Target: a shear modulus of 99.8 GPa, within 4.0 GPa, among 15 crystals with the rock-salt structure. Each candidate is calculated in turn using MACE-MPA-0 in MACE.

For each candidate, the volume per atom from earlier calculations is as follows.

```json
[
  {"candidate": "CdO", "volume per atom (Å³)": 13.595},
  {"candidate": "InTe", "volume per atom (Å³)": 31.196},
  {"candidate": "RbH", "volume per atom (Å³)": 26.879},
  {"candidate": "LaP", "volume per atom (Å³)": 27.782},
  {"candidate": "TiB", "volume per atom (Å³)": 11.379},
  {"candidate": "ScBi", "volume per atom (Å³)": 27.294},
  {"candidate": "CsH", "volume per atom (Å³)": 31.956},
  {"candidate": "InAs", "volume per atom (Å³)": 23.394},
  {"candidate": "HfN", "volume per atom (Å³)": 11.648},
  {"candidate": "KH", "volume per atom (Å³)": 22.588},
  {"candidate": "NaH", "volume per atom (Å³)": 14.362},
  {"candidate": "ThS", "volume per atom (Å³)": 23.439},
  {"candidate": "TaSi", "volume per atom (Å³)": 16.321},
  {"candidate": "SnTe", "volume per atom (Å³)": 32.723},
  {"candidate": "ScC", "volume per atom (Å³)": 12.842}
]
```

The choice is guided by earlier results for crystals with the rock-salt structure: where the volume per atom is larger, the shear modulus is mostly lower.

A first calculation, for RbH, gives 9.8 GPa.

As the value is below the target, TiB is chosen next for its smaller volume per atom of 11.379 Å³. It yields 100.0 GPa.

That matches the target of 99.8 GPa within the tolerance, so this is the crystal looked for, found after two runs.